In this part we want to find which of 16 crystals that contain hafnium has a Young's modulus of 169 GPa, within 7 GPa. The Young's modulus is calculated for one candidate at a time with MACE-MPA-0+D3(BJ) in MACE.

The table below lists the formation energy of each candidate, taken from earlier calculations.

| candidate | structure | formation energy (eV/atom) |
|---|---|---|
| Sr2ZrHfO6 | P4/m | -3.555 |
| KLaHf2O6 | P4/mmm | -3.536 |
| Hf4Se7S | Cm | -1.420 |
| ZrHfTi2Se8 | Pm | -1.154 |
| Hf3TiO8 | P-43m | -3.633 |
| ZrHfSiGeO8 | I-4 | -3.073 |
| HfSiGe2N4O2 | P1 | -1.280 |
| Hf3Ge3N4O6 | Amm2 | -1.842 |
| HfGeN2O | Cm | -1.399 |
| BaSrHfTiO6 | P4/mmm | -3.474 |
| KLaHfSnO6 | P4mm | -2.970 |
| Zr2HfSnO8 | C222 | -3.137 |
| HfTiPb2O6 | Fm-3m | -2.634 |
| Hf4Ti2SiGeO16 | P-4m2 | -3.264 |
| Mg4HfTiS8 | P222_1 | -1.504 |
| ZrHf5Si2O16 | I-4m2 | -3.550 |

Our choice was guided by earlier results for crystals that contain hafnium, where those with a higher formation energy mostly have a lower Young's modulus.

The first candidate is Hf4Ti2SiGeO16, and its Young's modulus comes out as 182 GPa. The result is too high. ZrHfSiGeO8, with a formation energy of -3.073 eV/atom, is a candidate with a higher formation energy, and it gives 249 GPa. This goes against the rule of thumb: ZrHfSiGeO8 takes us further from the target. Clearly the formation energy does not decide everything, so we continued. Being too high, the result leads to Hf3Ge3N4O6, a candidate with a higher formation energy of -1.842 eV/atom. Its calculation gives 171 GPa. So this is the crystal we were looking for.